In this exercise, the pressure is varied until the minimum direct gap of AlB4N5 (Cm) equals 4.00 eV within 0.02 eV. The values are calculated with mBJ using VASP. It should be mentioned that the crystal structures had been relaxed with rev-vdW-DF2 before these values were calculated. The admissible settings for a run are 0, 4, 8 and 12 GPa. No other values can be treated.

We begin at 0 GPa, which yields 4.23 eV. The first run was made at the extreme setting, and the value obtained is too high. Only settings on one side remain, so 4 GPa is taken next. It gives 4.01 eV. This lies within the tolerance of the target, and the search ends here after two runs.